The task is to find, among 14 crystals of two elements, one whose shear modulus equals 91.0 GPa to within 5.0 GPa. Candidates are calculated one after another with PET-OMAD-S, using UPET. Earlier calculations provide the volume per atom of each candidate, as listed below.

```
candidate  structure  volume per atom (Å³)
TaW            Fd-3m                16.514
HfAu2         I4/mmm                17.921
Si5C            P3m1                16.507
NaMg2           Cmcm                25.397
ZrN          WC type                12.049
NbPd3         I4/mmm                14.976
SiGe9          I-4m2                22.460
RhRu          P4/mmm                13.402
FeAs2           Pnnm                14.769
Li2Ga5        P4/mbm                16.081
In3Os       P4_2/mnm                22.248
InI             Cmcm                34.498
CO2            I-42d                 7.615
Ge11Pb3          R3m                26.482
```

Previous results for crystals of two elements reveal that the volume per atom and the shear modulus tend to move in opposite directions, those with a larger volume per atom mostly having a lower shear modulus. This helps to narrow the search.

1. Beginning with SiGe9, the shear modulus is found to be 41.2 GPa.
2. With the value below the target, Li2Ga5 is chosen for its smaller volume per atom of 16.081 Å³. Its result is 19.6 GPa.
3. The outcome for Li2Ga5 runs against the rule of thumb and takes the value away from the target. Other factors besides the volume per atom must play a part, and the search continues. Since the value is too low, the next candidate should have a smaller volume per atom. CO2, with 7.615 Å³, gives 127.2 GPa.
4. The target should lie near a volume per atom of 10.463 Å³, by a straight line through the last two results. ZrN has 12.049 Å³, the nearest value left. The calculation gives 112.1 GPa.
5. The last result lies above the target, which points to a crystal with a larger volume per atom. NbPd3, at 14.976 Å³, produces 88.2 GPa.

That matches the target of 91.0 GPa, so this crystal is the one being looked for.